### Searching crystals of space group I4mm for a crystal with a target volume per atom

This search looks through 11 crystals of space group I4mm for a volume per atom of 17.953 Å³, within 0.500 Å³. I ran LDA calculations in VASP for one candidate after another. I list the candidates with their mean atomic mass, which was available before the search.

| candidate | mean atomic mass (u) |
|---|---|
| TiNiCu | 57 |
| Fe2Co2Pd | 67 |
| SrLi2TaNbO7 | 41 |
| AlBiTeO2 | 79 |
| GaBiTeO2 | 88 |
| In4BiSb3 | 129 |
| SrMg2InGe | 65 |
| YSc2Al2N5 | 30 |
| TiWO5 | 45 |
| InBiTeO2 | 97 |
| Ti3TaGe2 | 78 |

I guide the choice by a trend seen in earlier results for crystals of space group I4mm: those with a higher mean atomic mass mostly have a larger volume per atom.

Starting candidate: AlBiTeO2, result 17.210 Å³. Since the value falls short of the target, I took InBiTeO2, whose mean atomic mass is higher at 97 u. The result was 18.299 Å³. That matches the target of 17.953 Å³ within the tolerance, so this is the crystal I was after.